Control of the density of KScMo2O8 (P-3m1) by pressure

Calculations with r2SCAN in the unnamed plane-wave code were used to find the pressure at which KScMo2O8 (P-3m1) has a density of 3.54 g/cm³, within 0.05 g/cm³. The accessible settings are restricted to -2, -1, 0, 0.3, 0.7, 1.5, 3, 5, 7.5 and 10 GPa.

The initial run at -2 GPa resulted in 2.85 g/cm³.

So far the result is too low. It is known that pressure raises the density. The search therefore moves to 0.3 GPa. There the value is 3.25 g/cm³.

A linear estimate from the last two runs places the target near 1.97 GPa. We used the nearest available setting, 1.5 GPa, and obtained 3.35 g/cm³.

Drawing a straight line through the last two results gives about 3.78 GPa for the target. The closest setting available, 3 GPa, gave 3.45 g/cm³.

A straight line through the last two runs reaches the target at about 4.35 GPa. The nearest available setting is 5 GPa, which gave 3.57 g/cm³.

This lies within the tolerance of the target value. No further runs are needed.